Matching a wanted maximum zone-centre phonon frequency without LO shift within crystals of space group P-43m

Among 9 crystals of space group P-43m, we look for a maximum zone-centre phonon frequency without LO shift of 576.8 cm⁻¹ within 20.0 cm⁻¹, calculating one candidate after another with PET-MAD-S 1.6 in UPET 0.3.1. Earlier calculations already provide the volume per atom for every candidate, listed here.

| candidate | volume per atom (Å³) |
|---|---|
| Cu4SnP4 | 18.19 |
| MgCd3Se4 | 28.13 |
| Al3InN4 | 11.58 |
| Zn4Te3Se | 27.00 |
| Ge5C3 | 14.35 |
| Sn5C3 | 20.18 |
| Ta3SiGe4 | 24.04 |
| Si5C3 | 12.46 |
| Y4Sb2Te3 | 40.12 |

In earlier results for crystals of space group P-43m, the volume per atom and the maximum zone-centre phonon frequency without LO shift mostly moved in opposite directions, with a larger volume per atom matching a lower maximum zone-centre phonon frequency without LO shift. This informs which candidate comes next.

The first candidate is Ta3SiGe4, and its maximum zone-centre phonon frequency without LO shift comes out as 301.7 cm⁻¹. Since the value is below the target, we turn to Al3InN4, with a smaller volume per atom of 11.58 Å³. It returns 705.3 cm⁻¹. A linear estimate from the last two results gives a volume per atom of about 15.55 Å³. The closest remaining candidate is Ge5C3, at 14.35 Å³, which yields 610.3 cm⁻¹. Linear estimate from the last two results: a volume per atom of about 15.33 Å³. The nearest remaining candidate, Cu4SnP4 at 18.19 Å³, gives 396.9 cm⁻¹. The search ends without a match. From the results so far and the rule that guided the search, the wanted crystal should have a volume per atom between 14.35 Å³ and 18.19 Å³, but none of the untried candidates lies in that range. The closest result was that of Ge5C3, at 610.3 cm⁻¹.